**Selecting among single layers that contain sulfur by effective hole mass**

Using PBE in GPAW 26.7.0, we calculate the effective hole mass of 10 single layers that contain sulfur one by one until a value of 0.24 mₑ, within 0.01 mₑ, is found. The geometries entering these calculations had been relaxed with PBEsol. Values of band gap for all candidates, known from earlier calculations, are collected in the table below.

```
candidate     band gap (eV)
HgSbSeS2                1.1
HgSbS3                  1.3
Hf2SnS3O3               1.3
Sb2Te2S                 0.9
Hf2SnS6                 1.0
PbSO3                   3.7
As2S3                   2.0
Hf2SnS5O                1.1
Hg2Sb2Se5S              0.7
ZrPtSn2Se4S4            0.6
```

Earlier results for single layers that contain sulfur show that those with a larger band gap mostly have a larger effective hole mass. This guides the choice of candidates. For Hf2SnS3O3, the first candidate, the effective hole mass comes out as 0.37 mₑ. This is above the target, so a crystal with a smaller band gap is next: Hf2SnS5O, with 1.1 eV. It gives 0.34 mₑ. Since the result exceeds the target, the next candidate has a smaller band gap. This is Hf2SnS6 (1.0 eV), which gives 0.37 mₑ. Contrary to the rule of thumb, Hf2SnS6 moved the result away from the target. The band gap thus does not determine the outcome alone, and the search goes on. Being above the target, the result calls for a smaller band gap. The next candidate, Sb2Te2S at 0.9 eV, gives 0.34 mₑ. The value is too high. We therefore turn to Hg2Sb2Se5S, whose band gap is smaller at 0.7 eV, and obtain 0.25 mₑ. This matches the target of 0.24 mₑ, so the search ends with this crystal.